This search looks for the biaxial strain in the (0001) plane at which the density of Na3LiS4 (P3m1) equals 2.165 g/cm³, to within 0.007 g/cm³. All runs are done with PBEsol+D3(BJ) in SIESTA 5.4.2. A run can be set up at -2, -1, 0, +1 and +2 %, but not at any other setting.

The first run, at 0 %, gives 2.197 g/cm³. The current result is too high, and stretching a crystal usually lowers its density. The search therefore continues with +2 %, which gives 2.129 g/cm³. Drawing a straight line through the last two results puts the target near +0.9 %. The next run is at +1 %, the nearest setting available, and gives 2.162 g/cm³. That meets the target within the tolerance, so the search finishes with three runs.